Which of 12 crystals of space group R32 has a Debye temperature of 602.3 K, within 20.0 K? We calculate the Debye temperature one candidate at a time with PBE in VASP.

We start from the volume per atom of each candidate, which earlier calculations provide. These values appear in the table below.

```
candidate  volume per atom (Å³)
HfCdO3                    13.52
GeO2                      19.41
Ca2SiCO6                  13.58
Sc5InN6                   13.83
AlInO3                    10.91
AlIn2BO6                  11.74
MgSiO3                     8.92
GaInS3                    20.78
ScGaO3                    11.06
BaSc2B2O7                 18.08
SiO2                      16.40
MgGeO3                     9.99
```

For crystals of space group R32, earlier results link a larger volume per atom to a lower Debye temperature in most cases, and we pick candidates accordingly. The first candidate is HfCdO3, and its Debye temperature comes out as 313.1 K. This is too low, so we move to a crystal with a smaller volume per atom: MgSiO3, with 8.92 Å³. It gives 907.4 K. From the last two points, a straight line gave about 11.28 Å³ for the volume per atom at the target. ScGaO3, with 11.06 Å³, was nearest among those left and gave 595.0 K. That makes this crystal the one we want, and we stop here.